**Looking through crystals of space group R3 for a set value of band gap**

We have 12 crystals of space group R3 and want the one whose band gap is 0.93 eV, give or take 0.20 eV. Using PBE in CP2K 2026.2, we compute the band gap candidate by candidate.

We start from known values. Earlier calculations give the following formation energies:

| candidate | formation energy (eV/atom) |
|---|---|
| Na3TaH6O7 | -1.6498 |
| CoSbO3 | -0.8876 |
| Ni4Si3Ge | -0.3018 |
| Na3VH6O7 | -1.5818 |
| Na3NbH6O7 | -1.6074 |
| InFeBi2O6 | -1.1585 |
| VAl3O6 | -2.7677 |
| Ti3V3GaGe | -0.2677 |
| Pd4Te7S | -0.2722 |
| Lu2InSbO6 | -2.3243 |
| Cr2InBiO6 | -1.5838 |
| GaIn2BiSe6 | -0.3985 |

For crystals of space group R3, earlier results suggest a simple rule: a higher formation energy mostly means a smaller band gap. We follow it here.

Our first calculation, for GaIn2BiSe6, gives 0.66 eV.

Below the target, so we choose CoSbO3, whose formation energy of -0.8876 eV/atom is lower, and obtain 0.00 eV.

This goes against the rule of thumb: CoSbO3 takes us further from the target. The formation energy is only part of the story, so we keep looking. Since the result is below the target, we pick InFeBi2O6, with a lower formation energy of -1.1585 eV/atom. Result: 1.06 eV.

That matches 0.93 eV within the tolerance, so this crystal is our answer.